Screening crystals of space group R3m for a target minimum direct gap

We look among 12 crystals of space group R3m for one with a minimum direct gap of 5.89 eV, within 0.20 eV. The minimum direct gap is calculated for one candidate at a time, with r2SCAN0 in VASP. Before these calculations, all structures had been relaxed with PBE. For each candidate, the known mean atomic mass is given below.

```
candidate   mean atomic mass (u)
MgScGaO4                    29.0
PbTiO3                      60.6
Zn3CdO4                     46.6
Cu3TeS3Cl                   56.2
BaTiO3                      46.6
SrZrHfSnO6                  57.2
ZnHgSeS                     94.3
HgZnTe2                    130.3
SrTiO3                      36.7
Zn5TeSeS3                   63.0
Si7Ge3                      41.4
Zn3CdTe4                   102.4
```

In earlier results for crystals of space group R3m, a smaller minimum direct gap mostly comes with a higher mean atomic mass. Candidates are chosen with this in mind. The search begins with HgZnTe2, which gives 1.45 eV. Since the value is too low, we try Cu3TeS3Cl. Its mean atomic mass of 56.2 u is lower. The result is 2.77 eV. Below the target, the search moves to a lower mean atomic mass and takes MgScGaO4 (29.0 u). This gives 5.84 eV. The result is close enough to 5.89 eV, so this is the crystal looked for.